### TiB2 (P6/mmm): minimum optical phonon frequency controlled by biaxial strain in the (11-20) plane

At which biaxial strain in the (11-20) plane does TiB2 (P6/mmm) attain a minimum optical phonon frequency of 526 cm⁻¹, to within 1 cm⁻¹? This was determined from PBEsol calculations performed with VASP. Calculations are available only at the following settings: -3, -2, -1 and 0 %.

At -2 %, the calculation gives 538 cm⁻¹. The result is too high. Because one run does not reveal the trend, a further calculation at -1 % was carried out, giving 532 cm⁻¹. From a linear estimate based on the last two runs, the target should be reached near 0.0 %. The run at 0 %, the nearest available setting, gives 526 cm⁻¹. The tolerance is thus satisfied, and the search terminates after three runs.

For reference, all calculations are collected below in the sequence in which they were carried out.

```
strain (%)  min. optical phonon at Γ (cm⁻¹)
-2                                      538
-1                                      532
0                                       526
```